Candidates among crystals of two elements for a specified minimum direct gap

The aim is to find, among 11 crystals of two elements, a crystal with a minimum direct gap of 1.01 eV, to within 0.20 eV. Each candidate is calculated in turn with GAM in VASP.

Known values of the mean atomic mass for the candidates:

```
candidate           mean atomic mass (u)
BeTe (zinc blende)                 68.31
GeO2 (I-42d)                       34.88
Sc2S3 (C2/m)                       37.22
MgO2 (Pa-3)                        18.77
CO2 (I-42d)                        14.67
SnO2 (I-42d)                       50.24
Sc2O3 (C2/m)                       27.58
WO3 (P4/nmm)                       57.96
Y2O3 (P-3m1)                       45.16
SiO2 (P3_221)                      20.03
SbO2 (C2/c)                        51.25
```

I rely on a trend from earlier results for crystals of two elements: those whose mean atomic mass is higher mostly have a minimum direct gap that is smaller.

My first run is for SiO2. The minimum direct gap is 6.07 eV. Too high. I pick WO3, with a higher mean atomic mass of 57.96 u, and get 0.61 eV. A linear estimate places the target at about 55.18 u in mean atomic mass. Among the remaining crystals, SbO2 (51.25 u) is nearest. Its result is 2.21 eV. Search ended without a match. The results and the guiding rule point to a mean atomic mass between 51.25 u and 57.96 u, but none of the remaining candidates falls in that interval. Closest result: WO3, with 0.61 eV.